Goal: among 10 crystals of space group F-43m, find one whose bulk modulus is 38 GPa within 5 GPa. Method: PBE calculations in SIESTA, one candidate after another. Before choosing, we collect what is already known. Earlier calculations provide the formation energy for each candidate:

| candidate | formation energy (eV/atom) |
|---|---|
| HfZn4SnO8 | -1.844 |
| NaGaCd2 | -0.086 |
| MgZnRh4O8 | -1.135 |
| MgZnAl4Se8 | -0.917 |
| CaLiAlAg | -0.196 |
| Li2ZnAl | -0.232 |
| NaIn5S8 | -0.696 |
| NiCu2Sn | -0.009 |
| MgZnAl4O8 | -2.820 |
| NaLiSiH6 | -0.141 |

The choice is guided by earlier results for crystals of space group F-43m. In these, the crystals with a higher formation energy mostly have a lower bulk modulus. We start with Li2ZnAl, which gives 48 GPa. The result is above the target. The next choice is a crystal with a higher formation energy: NaGaCd2, at -0.086 eV/atom. It gives 38 GPa. The value is within the tolerance. This crystal is therefore the one sought, and the search ends after two runs.